## Adjusting pressure to reach a chosen lattice parameter a in InCu3O2 (R-3m)

Target: a lattice parameter a of 5.481 Å for InCu3O2 (R-3m), within 0.020 Å. To get there, the pressure is changed and each run is calculated in the unnamed plane-wave code with PBEsol. The available settings are 0, 2.5, 5, 7.5 and 10 GPa, and no others can be run.

Run 1, at 10 GPa, yields 5.415 Å. Current value too low. As pressure usually shortens the lattice parameters, 7.5 GPa is the setting to try now. It gives 5.476 Å. Target reached, and the search ends after two runs.